Tuning of MgS (wurtzite) toward a target mean nearest-neighbour distance by means of the thickness of a film with (10-10) faces

The thickness of a film with (10-10) faces at which the mean nearest-neighbour distance of MgS (wurtzite) reaches 2.3603 Å, within 0.0020 Å, is determined from calculations with PBEsol in VASP 6.6.1. The settings accessible to the calculations are restricted to 3.5, 7, 10.5 and 13.9 Å.

The search is started at 7 Å, which yields 2.3649 Å.

A second run is required because the first value lies above the target and a single point does not indicate the direction. At 3.5 Å, 2.3589 Å is obtained.

This is within the tolerance of the target, 2.3603 Å, and the search was ended after two runs.